The task is to find, among 8 crystals that contain sodium, one with a formation energy of -2.9260 eV/atom, to within 0.0900 eV/atom. Each candidate needs its own r2SCAN calculation in the unnamed plane-wave code. Earlier calculations give the volume per atom for every candidate. We collect these values in the following table.

```
candidate              volume per atom (Å³)
NaNbWO6 (Imma)                        15.44
NaCu4Sb2 (R-3m)                       18.85
NaLiAl2Se4 (C222_1)                   25.55
NaLuTi2O6 (Amm2)                      11.47
NaBiO2 (R-3m)                         15.03
Na2Br3 (R-3c)                         28.90
Na2La2Si3O10 (I4/mmm)                 10.75
NaLiCu2S2 (Immm)                      22.55
```

We pick candidates with a simple rule that holds for crystals that contain sodium: a larger volume per atom usually comes with a higher formation energy.

The first candidate is NaBiO2, and its formation energy comes out as -1.3589 eV/atom. To bring the value down, you take Na2La2Si3O10, with a smaller volume per atom (10.75 Å³), and obtain -2.9515 eV/atom. That matches the target of -2.9260 eV/atom, and the search ends after two runs.